For ZrSnPb2O6 (P4mm), the band gap should come to 2.319 eV, within 0.005 eV. Calculations with PBE in CP2K 2026.2 determine the biaxial strain in the (110) plane needed. The geometries come from an earlier relaxation with PBEsol. Calculations are available only at the following settings: -1, -0.5, 0, +0.5 and +1 %.

A first calculation at 0 % yields 2.284 eV. This is too low, and one run does not show which way to go. A second run at +0.5 % gives 2.250 eV. Drawing a straight line through the last two results puts the target near −0.51 %. At the nearest setting, −0.5 %, the result is 2.308 eV. The last step went the right way but not far enough, so −1 % comes next. It gives 2.320 eV. That falls within the tolerance, which ends the search. It took four runs in total.